Finding the strain along [001] under uniaxial stress at which Ba2ZrTiO6 (P4/mmm) reaches a chosen uniaxial stress

The question here is at which strain along [001] under uniaxial stress the uniaxial stress of Ba2ZrTiO6 (P4/mmm) reaches -1.2 GPa, within 0.2 GPa. Calculations with MACE-MPA-0 in MACE answer it. One thing to be aware of is that the setting cannot be varied freely. Runs are possible at -1, -0.5, +0.5 and +1 % and at no other values.

Starting at -1 %, the value is -2.5 GPa.

The current result is too low, and more stretching needs more tensile stress. Putting those two together, the next setting to try was +0.5 %. It gave 1.2 GPa.

A linear estimate from the last two runs suggests -0.47 %. I ran the nearest available setting, -0.5 %, and got -1.2 GPa.

That is close enough to -1.2 GPa, so no further runs were needed.